# Finding a crystal with a chosen formation energy among crystals of space group Cm

The aim is to find which of 8 crystals of space group Cm has a formation energy of -0.32 eV/atom to within 0.03 eV/atom. Candidates are taken one at a time and calculated with PET-OMat-S+D3(BJ) in UPET 0.3.1.

The candidates and their volume per atom, as known from earlier calculations, are these:

```
candidate   volume per atom (Å³)
BiSb3Te5Se                31.274
YSc2Ga3N6                 11.124
Sc2GaIn2N5                11.518
ScAlInN3                  13.278
TiPtSnSe6                 22.066
Bi6Te3SeS5                28.352
Al4Se3S                   23.690
Al3GaIn2N6                12.212
```

For crystals of space group Cm, earlier calculations show that the formation energy is mostly higher where the volume per atom is larger. We made use of this trend when choosing candidates.

First we calculate BiSb3Te5Se and obtain -0.17 eV/atom.

Too high, so we move to a smaller volume per atom. The candidate Bi6Te3SeS5 has 28.352 Å³ and gives -0.33 eV/atom.

This crystal is the one the search was after. Finding it took two runs in total.